**Determination of the strain along [001] under uniaxial stress at which TaNbN2 (Imm2) attains a target density**

The question addressed was at which strain along [001] under uniaxial stress the density of TaNbN2 (Imm2) attains 11.43 g/cm³, within 0.01 g/cm³. It was answered by PBE calculations performed with GPAW. No runs can be carried out except at 0, +1, +2 and +3 %.

The first run, at 0 %, gave 11.49 g/cm³.

A value that is too high has been obtained up to this point. Since stretching a crystal usually lowers its density, the setting +1 % is selected next, and the result is 11.43 g/cm³.

The search was concluded at +1 %, where 11.43 g/cm³ meets the target of 11.43 g/cm³. Altogether, two runs were needed.